Target: a mean nearest-neighbour distance of 2.3113 Å for Ni4Si3Ge (P2_1), within 0.0010 Å. The pressure is varied. Runs use PBE in SIESTA 5.4.2. Runs are available only at 0, 2, 4, 6 and 8 GPa.

The search starts at 6 GPa. The result is 2.2921 Å.

The value so far is too low. Since pressure usually brings the atoms closer together, the next setting is 2 GPa. It gives 2.3044 Å.

A straight line through the two latest runs meets the target at about -0.2 GPa. At 0 GPa, the nearest setting, the run gives 2.3112 Å.

This is within the tolerance. The search ends.

The runs above are collected in the following table, oldest first.

```
pressure (GPa)  mean nearest-neighbour distance (Å)
6                                            2.2921
2                                            2.3044
0                                            2.3112
```